Finding the strain along [001] under uniaxial stress that gives Sr2HfRuO6 (I4/m) a chosen volume per atom

We want to find the strain along [001] under uniaxial stress at which Sr2HfRuO6 (I4/m) has a volume per atom of 13.266 Å³, give or take 0.007 Å³. To do so, we run calculations with MACE-MPA-0 in MACE. Only the following settings can be computed: -1.5, -0.75, 0, +0.75 and +1.5 %.

A first calculation at -1.5 % yields 13.199 Å³.

It is known that stretching a crystal usually gives it more volume. Because the result obtained so far is too low, the next run uses 0 %, and it yields 13.269 Å³.

The value now falls within the accepted range around the target, so the search is complete after two runs.

Between the calculated points, the exact value of 13.266 Å³ would fall at roughly -0.064 %.